Screening of films with (10-11) faces for surface energy

Among 12 films with (10-11) faces, a crystal with a surface energy of 1.41 J/m² within 0.05 J/m² is sought. The surface energy is obtained for one candidate after another from EAM calculations in LAMMPS 22 Jul 2025.

The following table summarises the mean nearest-neighbour distance of the candidates, taken from earlier calculations.

| candidate | crystal structure | film | mean nearest-neighbour distance (Å) |
|---|---|---|---|
| AlCu4(10-11) | R-3m | 9.0 Å | 2.513 |
| Al3Ni2(10-11) | R-3m | 9.5 Å | 2.436 |
| AlAu4(10-11) | R-3m | 7.7 Å | 2.750 |
| AlNi(10-11) | P6/mmm | 7.6 Å | 2.445 |
| Re(10-11) | hcp | 10.5 Å | 2.707 |
| FeNi(10-11) | R-3m | 6.4 Å | 2.474 |
| AgAu(10-11) | R-3m | 10.1 Å | 2.790 |
| Pd2Pt3(10-11) | R-3m | 9.5 Å | 2.664 |
| Ag2Au(10-11) | CdI2 type | 7.2 Å | 2.805 |
| AlAg(10-11) | R-3m | 5.1 Å | 2.760 |
| Ag3Au2(10-11) | R-3m | 9.9 Å | 2.775 |
| Cu4Au(10-11) | R-3m | 9.2 Å | 2.515 |

The selection relies on a trend seen in earlier results for films with (10-11) faces: those with a larger mean nearest-neighbour distance mostly have a lower surface energy.

A first calculation, for FeNi(10-11), gives 1.74 J/m². Since the result exceeds the target, the next candidate should have a larger mean nearest-neighbour distance. This is Cu4Au(10-11) (2.515 Å), which gives 1.42 J/m². Cu4Au(10-11) meets the target with 1.42 J/m², after two runs.